Among 15 films that contain indium, we look for one whose surface energy comes to 1.38 J/m², allowing 0.05 J/m² either way. We calculate the surface energy with r2SCAN in the unnamed code, one crystal at a time.

The following table gives one value per candidate: its mean nearest-neighbour distance, as found in earlier calculations.

| candidate | crystal structure | film | mean nearest-neighbour distance (Å) |
|---|---|---|---|
| Al3InSb3As(11-20) | R3m | 8.7 Å | 2.5760 |
| In2TeSe(110) | P4/mmm | 15.3 Å | 2.9350 |
| Ca2InN(001) | Cmcm | 12.5 Å | 2.5020 |
| Ga2In3As3P2(11-20) | R3m | 8.2 Å | 2.4666 |
| InSn(110) | P4/mmm | 4.7 Å | 3.2630 |
| La4InTe3(100) | I4/mmm | 6.4 Å | 3.2202 |
| La2InNi2(100) | P4/mbm | 7.5 Å | 2.5839 |
| Al3In3SbAs3P2(10-10) | P31m | 12.4 Å | 2.4569 |
| GaInO3(001) | C2/m | 5.9 Å | 1.8813 |
| InN(110) | rock salt | 21.4 Å | 2.2893 |
| Al3InBAs5(11-20) | R3m | 5.9 Å | 2.3176 |
| ScInN2(110) | P4/mmm | 9.1 Å | 2.2249 |
| Al2GaInN4(100) | I-4 | 6.8 Å | 1.8602 |
| GaIn4As5(100) | Imm2 | 8.6 Å | 2.5545 |
| GaInAg2Se4(100) | I-4 | 9.0 Å | 2.4466 |

When we choose among the candidates, a pattern from earlier results helps. In films that contain indium, those with a larger mean nearest-neighbour distance mostly have a lower surface energy. To begin, we calculate In2TeSe(110) and obtain a surface energy of 0.23 J/m². Since the value is too low, a crystal with a smaller mean nearest-neighbour distance is chosen next. This is ScInN2(110), with 2.2249 Å, and it gives 1.10 J/m². A straight line through the last two results puts the target at a mean nearest-neighbour distance of about 1.9964 Å. Of the candidates left, GaInO3(001) comes nearest, with 1.8813 Å, and it gives 1.36 J/m². Because this result is within the tolerance, this crystal is the one we were looking for.